Among 9 crystals of space group I4/mmm that contain chlorine, we seek one with an elastic constant C13 of 8.94 GPa (within 2.00 GPa). Candidates are calculated singly, with PBEsol in VASP 6.6.1, until one meets this. Earlier calculations give the mean nearest-neighbour distance for every candidate, as set out in the following table.

| candidate | mean nearest-neighbour distance (Å) |
|---|---|
| Ag3BrCl2 | 2.6971 |
| K2CdCl4 | 2.7033 |
| Li3BrCl2 | 2.5064 |
| K3BrCl2 | 3.1295 |
| Ba3In2Cl2O5 | 2.4399 |
| Li3Cl2F | 2.1096 |
| Ag3Cl2F | 2.4259 |
| Cs2SnBr4Cl2 | 2.8221 |
| CsAuCl3 | 2.5917 |

Since earlier results for crystals of space group I4/mmm that contain chlorine show the elastic constant C13 mostly to be lower when the mean nearest-neighbour distance is larger, the candidates are chosen with this in mind.

1. The first candidate is Ag3Cl2F, whose elastic constant C13 comes out as 45.67 GPa.
2. Since the value exceeds the target, the next candidate should have a larger mean nearest-neighbour distance. This is K3BrCl2, at 3.1295 Å, which yields 5.62 GPa.
3. That is too low, so the next candidate is a crystal with a smaller mean nearest-neighbour distance: Cs2SnBr4Cl2, whose mean nearest-neighbour distance is 2.8221 Å. It gives 7.61 GPa.

The result fits the target, so this is the crystal in question. In all, three runs were made.